The search concerned HfPtSe4 (C2/m): at which biaxial strain in the (100) plane would its density be 8.318 g/cm³, within 0.010 g/cm³? It was carried out with r2SCAN+D3(BJ) in VASP 6.6.1. Calculations could be performed at -2.4, -1.6, -0.8 and 0 %, and at these settings alone.

The first run, at 0 %, gave 8.061 g/cm³. Because stretching a crystal usually lowers its density, and the value up to this point was too low, −0.8 % was taken as the next setting. It yielded 8.140 g/cm³. A linear estimate from the last two runs placed the target near −2.60 %. The run was made at the nearest available setting, −2.4 %, and gave 8.315 g/cm³. The result was therefore close enough to the target of 8.318 g/cm³, and no further runs were made.